### Dependence of the strain normal to the plane of ZrCu (CsCl type) on biaxial strain in the (001) plane

Calculations with r2SCAN in GPAW are used to find the biaxial strain in the (001) plane at which ZrCu (CsCl type) attains a strain normal to the plane of -1.429 %, to within 0.300 %. Calculations are available only at the settings -1.5, -0.75, +0.75 and +1.5 %.

At -1.5 %, the initial run gives 2.601 %.

The value obtained so far is too high. Since a crystal that is stretched in a plane usually gets thinner across it, the next run uses -0.75 %, which gives 1.353 %.

By a linear estimate through the last two points, the target lies at about +0.92 %. The next run therefore uses +0.75 % and gives -1.291 %.

This satisfies the tolerance, which concludes the search.